## Finding the biaxial strain in the (11-20) plane that gives Ga5InN6 (R3) a chosen band gap

My aim was to find the biaxial strain in the (11-20) plane for which the band gap of Ga5InN6 (R3) comes to 2.22 eV with an accuracy of 0.02 eV. I did this with GLLB-SC in GPAW 26.7.0. Before these calculations, I had relaxed the crystal structures with PBE. Runs were possible only at -0.8, 0, +0.8 and +1.6 %, so I had to choose from these values.

For a starting point I chose -0.8 %. This gave 2.30 eV. The starting setting was already at the limit of the range, and the value was too high, so only one direction was left to search. The run with +0.8 % gave 2.08 eV. I drew a straight line through my last two results, which crosses the target near -0.22 %. The nearest setting available was 0 %, giving 2.23 eV. The result is within the tolerance, which ended the search after three runs.